For AgNO2 (Imm2), we look for the strain along [100] under uniaxial stress that gives an effective electron mass of 1.63 mₑ (within 0.01 mₑ). Calculations with rev-vdW-DF2 in VASP 6.6.1 will tell us. The available settings are -1.2, 0, +1.2 and +2.4 %. No values in between can be computed here.

Run one, at 0 %, gives 1.59 mₑ.

We are too low, and one point says nothing about the slope. Next we run at +1.2 %, and get 1.63 mₑ.

This is within the tolerance, and the search ends. In total we made two runs.